At which strain along [001] under uniaxial stress does the uniaxial stress of Ga2Te5 (I4/m) reach 0.68 GPa, within 0.10 GPa? I ran AM05 calculations in VASP to find out. For this check, the available settings are -2.4, -1.2, +1.2 and +2.4 %, so the answer has to come from one of those.

Starting at +2.4 % gives 1.31 GPa.

The value so far is too high. Since more stretching needs more tensile stress, the next run goes to -1.2 %, which gives -0.68 GPa.

The last two runs, joined by a straight line, hit the target at roughly +1.3 %. +1.2 % is the nearest setting I can use, and it gives 0.66 GPa.

Good enough. The search ends here, after three runs in total.